## Picking a crystal from crystals of space group Pmmm by its density

The task is to find, among 12 crystals of space group Pmmm, one whose density is 3.47 g/cm³, within 0.30 g/cm³. Candidates are calculated one after another with PBEsol in the unnamed code. Below, each candidate appears with its mean atomic mass, which is already known.

```
candidate,mean atomic mass (u)
MgZnCdSnO4,48.1
Cu2AuPd6Sn3,109.9
Al5Cu,33.1
Fe2Ni3Ru3,73.9
HfNb3O8,48.8
Ta4Si3Ge,110.1
SiGeO4,27.5
Fe2Ni4PdPt,81.0
InFe3Co4,64.8
ZrHfTi2N4,52.7
TiSnO4,38.4
Hf3TiN4,79.9
```

For crystals of space group Pmmm, earlier results show that the density is mostly higher where the mean atomic mass is higher. We let this guide the search.

The calculation for Fe2Ni3Ru3, our first candidate, gives a density of 10.45 g/cm³. That result is too high, so a crystal with a lower mean atomic mass comes next: Al5Cu, whose mean atomic mass is 33.1 u. It gives 3.61 g/cm³. This crystal meets the target, and the search ends after two runs.